The task: find the share of Pd replaced by Ni that gives Pd2Ge (P-62m) a lattice parameter c of 2.959 Å, within 0.030 Å. We use PBEsol in Quantum ESPRESSO 7.5. The available runs use 0, 33.3, 50, 83.3 and 100 %, and nothing lies in between.

The search begins at 33.3 %, which gives 3.073 Å. We need a second point, because the value is too high and one run does not show the way. At 0 % we get 3.405 Å. A linear estimate gives about 45 %. Since 50 % is the nearest available setting, we run it and get 2.945 Å. With this value inside the tolerance, no further run is needed.